Which of 10 crystals that contain scandium has an effective hole mass of 0.275 mₑ, to within 0.060 mₑ? Each candidate is calculated in turn with PBEsol in GPAW. The band gap of each candidate, known from earlier calculations, is listed below.

\begin{tabular}{lrr}
\hline
candidate & structure & band gap (eV) \\
\hline
ScTa3O9 & Pnma & 2.7 \\
LiScS2 & R-3m & 1.3 \\
MgSc2SnO6 & P-6m2 & 1.3 \\
CaYScTe2Se2 & P2/m & 0.5 \\
LiScSe2 & P-6m2 & 0.6 \\
Cs2ScInH6 & Fm-3m & 1.0 \\
ScTaO4 & I-4m2 & 2.7 \\
ScInN2 & R3m & 1.3 \\
NaScSe2 & R-3m & 1.2 \\
Sc2SnPbO6 & R32 & 1.0 \\
\hline
\end{tabular}

For crystals that contain scandium, previous results suggest that the effective hole mass is mostly larger when the band gap is larger, and the candidates are chosen with this in mind. The first candidate is LiScSe2, with an effective hole mass of 0.579 mₑ. Too high, so CaYScTe2Se2 is chosen next for its smaller band gap of 0.5 eV. Its result is 0.267 mₑ. The search is complete after two runs, as this is the crystal sought.